We look for the thickness of a film with (110) faces that brings the surface energy of Al (fcc) to 1.358 J/m², with a tolerance of 0.006 J/m², using PBE+D3(BJ) calculations in GPAW. Calculations are possible at 5.7, 7.1, 8.5 and 9.9 Å, but not at any setting in between.

The first run, at 8.5 Å, gives 1.423 J/m².

This lies above the target, and one point alone does not tell us which way to move. At 9.9 Å we obtain 1.430 J/m².

The last step went the wrong way, so the next run is on the other side, at 7.1 Å. It gives 1.362 J/m².

This result is close enough to the target, so no further runs are needed.